For Fe2Si (I4/mmm), we vary the share of Fe replaced by Ni until the density of states near the Fermi level matches 0.474 states/eV per atom within 0.020 states/eV per atom. All runs use PBE in VASP. We relax all crystal structures with PBEsol before these calculations. The available settings are limited to 0, 25, 50, 75 and 100 %.

The search begins at 0 %, which gives 0.843 states/eV per atom.

The result at the extreme setting exceeds the target, which leaves settings on a single side. Of these, 50 % is the next to run, and it returns 0.787 states/eV per atom.

Since the previous step falls short, we proceed in the same direction to 100 %, which yields 0.472 states/eV per atom.

This value is within the tolerance, which ends the search.

By interpolation, the value would equal 0.474 states/eV per atom at approximately 99.7 %.

We summarize all of these runs in the table below, listed in the order in which they ran.

<table>
<tr><th>share replaced (%)</th><th>DOS within 0.4 eV of the Fermi level (states/eV per atom)</th></tr>
<tr><td>0</td><td>0.843</td></tr>
<tr><td>50</td><td>0.787</td></tr>
<tr><td>100</td><td>0.472</td></tr>
</table>